The question addressed here is which of 11 crystals of space group Pmm2 reaches a degree of spin polarisation near the Fermi level of 59.22 %, allowing a deviation of 1.00 %. Candidates were calculated singly with PBE in SIESTA. The volume per atom of each candidate is known from earlier calculations and is listed in the table below.

```
candidate,volume per atom (Å³)
Co5CuSn2,13.286
ScTiSb2O6,14.116
CoNiCu2,11.415
Co3Ir,11.977
Co3Ag3Sn2,16.628
MnNi2Pt,12.940
FeCoPd,12.947
BaVSO2,17.785
Ni2PdPt,13.348
TiFeSb2O6,13.827
FeCoNi,11.191
```

Within crystals of space group Pmm2, the volume per atom and the degree of spin polarisation near the Fermi level have mostly risen together in earlier results, those with a larger volume per atom having a higher degree of spin polarisation near the Fermi level. The next candidate is chosen accordingly. Starting with Ni2PdPt, the result is 78.09 %. The value lies above the target. FeCoNi, whose volume per atom is smaller at 11.191 Å³, is therefore calculated next and gives 59.82 %. The result falls within the tolerance, so this crystal is the one that was looked for, and the search ends after two runs.